Which of 8 crystals of space group Pmn2_1 has a band gap of 1.925 eV, within 0.100 eV? We calculate the band gap for one candidate at a time, with MS2 in VASP. We did not relax the structures again. They had been relaxed with PBE before. We start from the mean atomic mass, which is known for all candidates:

```
candidate  mean atomic mass (u)
CoCuSi2                   44.66
TaNbSe5                   95.53
TaNbS5                    62.02
TiGeO4                    30.75
Ca2SeSO6                  28.72
MnCoB2                    33.87
TiPdSi2                   52.61
SiGeO4                    27.45
```

Earlier results hold a useful hint for crystals of space group Pmn2_1. Those with a higher mean atomic mass tend to have a smaller band gap. So the mean atomic mass guides the search.

Our first choice is MnCoB2. The calculated band gap is 0.000 eV. The value is below the target. Next comes SiGeO4, whose mean atomic mass is lower at 27.45 u. The result is 2.939 eV. A linear estimate through the two most recent results gives a mean atomic mass of about 29.66 u. Of the candidates still available, Ca2SeSO6 lies nearest at 28.72 u, and its result is 4.680 eV. The rule of thumb did not work for Ca2SeSO6. Its result lies further from the target. The mean atomic mass is only part of the story. We go on. To lower the result, TiGeO4 is chosen, whose mean atomic mass is higher (30.75 u). Its value is 1.937 eV. This is the crystal we want. It took four runs to find it.